## Biaxial strain in the (001) plane and the minimum direct gap of AlP (zinc blende)

This search looked for the biaxial strain in the (001) plane that brought the minimum direct gap of AlP (zinc blende) to 2.95 eV, within 0.02 eV, using PBE calculations in ABINIT 10.8.3. No runs were possible at settings other than 0, +0.75, +1.5 and +2.25 %.

The starting point was 0 %, where the value came out as 3.07 eV. The value from the first run, made at the edge of the available settings, was too high. This left settings on one side only. +1.5 % came next and gave 2.85 eV. The straight line through the two latest points met the target at about +0.82 %. At +0.75 %, the nearest available setting, the result was 2.96 eV. The result matched the target of 2.95 eV within the tolerance, and no further runs were made.

The table below gives the full list of runs described above, ordered as they were made.

```
strain (%)  minimum direct gap (eV)
0                              3.07
1.5                            2.85
0.75                           2.96
```